## Search for a specified transverse speed of sound in crystals that contain gallium

Which of 15 crystals that contain gallium has a transverse speed of sound of 3.45 km/s, within 0.10 km/s? We answer this by calculating the transverse speed of sound of one candidate after another with r2SCAN in the unnamed code. Below, each candidate is listed with its known mean atomic mass.

| candidate | mean atomic mass (u) |
|---|---|
| AlGa2In3Sb6 (C222) | 103.5 |
| GdGa3O6 (C2/m) | 46.2 |
| LiGa2 (fluorite) | 48.8 |
| LuAlGa2O6 (R3) | 43.7 |
| GaInN2 (P3m1) | 53.1 |
| ScGaO3 (R3c) | 32.5 |
| AlGaIn2O6 (Pm) | 42.2 |
| ScGaIn2O6 (P-6m2) | 44.0 |
| Al2GaInP4 (Pm) | 45.3 |
| GaAg2BTe4 (I-4) | 100.8 |
| ScGaSi2O7 (C2) | 25.7 |
| Ga3CuAs2Se2 (P-4m2) | 72.6 |
| AlGa5N6 (R3) | 38.3 |
| Ga2Pt (antifluorite) | 111.5 |
| AlGaIn2Se6 (P-6m2) | 80.0 |

For crystals that contain gallium, earlier results indicate that the transverse speed of sound is mostly lower where the mean atomic mass is higher. This trend guides the search.

The calculation begins with LuAlGa2O6 and yields 3.57 km/s. Since the result exceeds the target, the next candidate has a higher mean atomic mass. This is GdGa3O6 (46.2 u), which gives 3.19 km/s. This is below the target, so a crystal with a lower mean atomic mass is next: ScGaIn2O6, with 44.0 u. It gives 3.45 km/s. This crystal is therefore the one sought, found after three runs.